To establish the biaxial strain in the (001) plane at which the in-plane stress of Hf3CoNiSi3 (Amm2) equaled 2.475 GPa to within 0.300 GPa, a series of SevenNet-0 calculations was run in SevenNet. Only the settings -1.6, -0.8, +0.8 and +1.6 % were available for the calculations.

The starting point was +0.8 %, with a result of 1.190 GPa. It is known that more stretching needs more tensile stress. As the current value was too low, +1.6 % was tried next and yielded 2.313 GPa. With this value within the tolerance, the search ended.